### Which of the crystals that contain sulfur has the wanted volume per atom

Among 10 crystals that contain sulfur, we look for one whose volume per atom is 22.4 Å³, allowing 0.3 Å³. Each candidate's volume per atom is calculated in turn using MACE-MPA-0 in MACE. The mean atomic mass is already known for every candidate and is listed below:

```
candidate           mean atomic mass (u)
Zn4TeSe2S (P3m1)                      72
SnAs2Te2S2 (I-4m2)                    84
Hg2TeS (P-4m2)                       140
LaLuMgS4 (I4mm)                       67
ZnCd2SeS2 (Imm2)                      72
KBiS2 (R-3m)                          78
NbCuS3 (C2/m)                         51
Zr3S (R-3c)                           76
V4AlS8 (F-43m)                        37
Zn3Cd3Te5S (Pmmm)                    100
```

Among crystals that contain sulfur, a higher mean atomic mass has mostly gone together with a larger volume per atom in earlier results. This trend, which we apply only within crystals that contain sulfur, guides our choice. The search starts with V4AlS8, for which the result is 17.5 Å³. Since the result is below the target, we turn to a crystal with a higher mean atomic mass, namely Zn4TeSe2S (72 u). It gives 24.3 Å³. The linear estimate from the last two results is a mean atomic mass of roughly 62 u. Among those left, LaLuMgS4, at 67 u, is nearest, and its calculation gives 22.3 Å³. This crystal satisfies the target of 22.4 Å³, which ends the search.